We look for a Fermi velocity of 8.97 ×10⁵ m/s, within 0.40 ×10⁵ m/s, among 11 crystals of space group I4_1/amd. Each candidate is calculated in turn with PBEsol in GPAW 26.7.0. The table below collects the volume per atom for every candidate, as found in earlier calculations.

```
candidate,volume per atom (Å³)
AlAg,16.276
LiAu,15.966
Sn,26.684
NbAl,16.501
FeNi,10.925
Rb,89.021
AgSn,20.879
FePt,13.533
AlSb,22.214
LiAg,15.670
Sb,28.010
```

To choose among the candidates, we use what earlier results show for crystals of space group I4_1/amd: a larger volume per atom mostly comes with a higher Fermi velocity.

For Sb, the first candidate, the result is 13.72 ×10⁵ m/s. Too high, so a smaller volume per atom is wanted next. FePt, with 13.533 Å³, gives 3.08 ×10⁵ m/s. Through the last two results a straight line suggests a volume per atom near 21.547 Å³. AlSb, at 22.214 Å³, is the nearest of the remaining candidates and gives 10.71 ×10⁵ m/s. From the last two results, a straight line meets the target at a volume per atom of roughly 20.234 Å³. Among those left, AgSn is nearest with 20.879 Å³, and its result is 10.50 ×10⁵ m/s. Above the target. Next is LiAg, with a volume per atom of 15.670 Å³, which is smaller. The calculation gives 8.85 ×10⁵ m/s. Since this lies within the tolerance, the search ends with this crystal.